At which strain along [010] under uniaxial stress does the mean nearest-neighbour distance of MnCoNi6 (Pmm2) come to 2.424 Å, within 0.001 Å? Calculations with PBEsol in VASP 6.6.1 answer the question. Runs exist only at the following settings: -1, 0, +1 and +2 %.

A first run at 0 % returns 2.439 Å.

So far the result is too high. Because stretching a crystal usually moves its atoms apart, the next run uses −1 % and obtains 2.424 Å.

This value falls within the tolerance of the target, so the search ends here after two runs.